## Finding the pressure that gives Au4NF (P-43m) a chosen mean nearest-neighbour distance

The question is which pressure brings the mean nearest-neighbour distance of Au4NF (P-43m) to 2.0180 Å, within 0.0030 Å. Calculations with PBE+D3 in VASP answer it. Runs are possible only at 0, 2.5, 5 and 10 GPa.

Starting at 0 GPa yields 2.0318 Å. The value so far is too high. It is known that pressure usually brings the atoms closer together. This points to 2.5 GPa. The run there gave 2.0165 Å. This is close enough to 2.0180 Å. The search is complete. By interpolation, the setting for exactly 2.0180 Å is about 2.25 GPa.